# Determination of the strain along [010] under uniaxial stress at which TiTa2Si6 (C222) attains a target volume per atom

The question addressed was at which strain along [010] under uniaxial stress the volume per atom of TiTa2Si6 (C222) attains 14.51 Å³, within 0.02 Å³. It was answered by PBE calculations performed with VASP 6.6.1. Only the settings -3, -2, -1 and 0 % can be used for the runs.

The starting point was -1 %, for which 14.39 Å³ was found.

A value that is too low has been obtained up to this point. Since stretching a crystal usually gives it more volume, the setting 0 % is selected next, and the result is 14.50 Å³.

The target of 14.51 Å³ is thus met within the tolerance, and the search is ended after two runs.